The question here is at which pressure the lattice parameter a of CoNi2RuSi8 (R-3m) reaches 3.81 Å, within 0.01 Å. Calculations with r2SCAN in the unnamed code are used to answer it. Calculations are available only at the following settings: 0, 3, 6, 9 and 12 GPa.

At 3 GPa, the first run gives 3.79 Å. With the result too low, we can rely on a simple physical fact: pressure usually shortens the lattice parameters. The setting that this suggests next is 0 GPa, and it gives 3.81 Å. This is within the tolerance, so the search ends here after two runs.